### Films that contain germanium screened for ionisation energy

Target: an ionisation energy of 4.3 eV, within 0.1 eV. Candidates: 13 films that contain germanium. Method: PBEsol in GPAW, one candidate per run.

Values of mean nearest-neighbour distance for each candidate, from earlier calculations, are listed below.

```
candidate	crystal structure	film	mean nearest-neighbour distance (Å)
GeTe(10-10)	–	7 Å, Te at the surface	2.78
ZnGeN2(11-20)	R3m	9.5 Å	1.86
LiGaGe(11-20)	P6_3mc	4.2 Å	2.54
TiGe2O6(001)	C2	11.6 Å	1.76
Si3Ge2C(100)	Imm2	9.0 Å	2.05
Si2Ge3C(100)	Imm2	3.6 Å	2.11
RbGeCl3(100)	P2_1/m	16.4 Å	2.52
NaGeNO(100)	Pca2_1	14.0 Å	1.90
GeSnTeS(11-20)	R3m	8.3 Å	2.58
BeGeAs2(11-20)	P3m1	3.8 Å	2.23
Ge3SnTe4(010)	Cm	6.3 Å	2.71
Ge4Te2SeS(010)	Cm	4.0 Å	2.56
Ge3C2(110)	Imm2	8.1 Å	2.03
```

For films that contain germanium, earlier results indicate that a larger mean nearest-neighbour distance mostly goes with a lower ionisation energy. The next candidate is chosen on this basis.

First run: ZnGeN2(11-20), with an ionisation energy of 5.4 eV.

Since the value is above the target, BeGeAs2(11-20) is chosen next for its larger mean nearest-neighbour distance of 2.23 Å. It yields 5.6 eV.

For BeGeAs2(11-20), the value shifted in the wrong direction. The mean nearest-neighbour distance therefore does not determine the result alone, and further candidates are needed. Since the value is above the target, GeSnTeS(11-20) is chosen next for its larger mean nearest-neighbour distance of 2.58 Å. It yields 4.7 eV.

A linear estimate from the last two results gives a mean nearest-neighbour distance of roughly 2.74 Å. The closest remaining candidate is Ge3SnTe4(010) (2.71 Å), with a result of 4.7 eV.

Too high. Moving to a larger mean nearest-neighbour distance, the next run is GeTe(10-10) (mean nearest-neighbour distance 2.78 Å), with a result of 4.3 eV.

This meets the target of 4.3 eV, so the search ends with this crystal after five runs.